**Bulk modulus among crystals that contain aluminium**

Which of 9 crystals that contain aluminium has a bulk modulus of 123.8 GPa, within 6.0 GPa? Candidates are calculated one after another with PET-MAD-S 1.6 in UPET 0.3.1.

The table lists the volume per atom for each candidate, known from earlier calculations.

| candidate | volume per atom (Å³) |
|---|---|
| Sc2Al3InN6 (C2/m) | 10.181 |
| TiNbAlC (P-6m2) | 14.114 |
| Al2B4AsP5 (Pmm2) | 14.577 |
| AlCuRu2 (Heusler) | 12.986 |
| Al3BSb4 (P-4m2) | 26.443 |
| Al3InB2N6 (P3m1) | 9.759 |
| Al2GaBi3 (P3m1) | 32.305 |
| AlGaSbP (Pmm2) | 24.507 |
| Al2Ga5InP8 (Cm) | 20.984 |

In earlier results for crystals that contain aluminium, crystals whose volume per atom is larger mostly had a lower bulk modulus. The search follows this rule within the family.

A first calculation, for TiNbAlC, yields 155.8 GPa.

With the result too high, Al2B4AsP5 is chosen for its larger volume per atom of 14.577 Å³. It returns 121.2 GPa.

This crystal matches the target of 123.8 GPa and is the one that was looked for. The search ends after two runs.